Take K4VBiCl12 (R-3m). Which pressure gives it a lattice parameter a of 6.543 Å, to within 0.020 Å? We'll find out by running PBEsol in GPAW. The choices are 0, 1.5, 3 and 6 GPa. Those are the only settings we can run.

First run: 0 GPa. Result: 7.010 Å. The last value was too high. We know pressure usually shortens the lattice parameters. That tells us the side to search. 3 GPa is next, and it gives 6.705 Å.

Draw a straight line through the last two runs. It hits the target at about 4.6 GPa. The nearest setting we can use is 6 GPa. There we get 6.541 Å. That is close enough to 6.543 Å. The search is done after three runs.